Selecting, from crystals that contain phosphorus, a crystal of given volume per atom

This section searches 11 crystals that contain phosphorus for one whose volume per atom equals 17.230 Å³, allowing a deviation of 0.400 Å³. Each candidate is calculated separately in VASP 6.6.1 with r2SCAN. Values of the mean atomic mass, available beforehand for every candidate, are collected in the table below.

```
candidate  structure  mean atomic mass (u)
Ba3AlPO7      P6_3mc                    48
In6Sb2P3N       P3m1                    87
Si5GeP8           Pm                    33
In6PN5            Cm                    66
V2SiP2S2       P-6m2                    37
ZnP3            R-3m                    40
In7Sb3P4         R3m                    92
In4As3P         Pmm2                    89
AlIn2AsP2      I-4m2                    66
In2BSb2P       I-4m2                    86
GaBSbP           R3m                    58
```

Among crystals that contain phosphorus, a higher mean atomic mass has generally been found to accompany a larger volume per atom in earlier results. The selection of candidates is guided accordingly. For In7Sb3P4, the first crystal considered, the volume per atom comes out as 29.633 Å³. The result is above the target, which points to a crystal with a lower mean atomic mass. For V2SiP2S2, with a mean atomic mass of 37 u, the value obtained is 16.339 Å³. A straight line through the last two results places the target at a mean atomic mass of about 41 u. Of the remaining candidates, ZnP3 comes nearest, with 40 u, and it gives 17.230 Å³. The deviation from the target lies within the tolerance. This crystal is accordingly the one sought, found after three runs.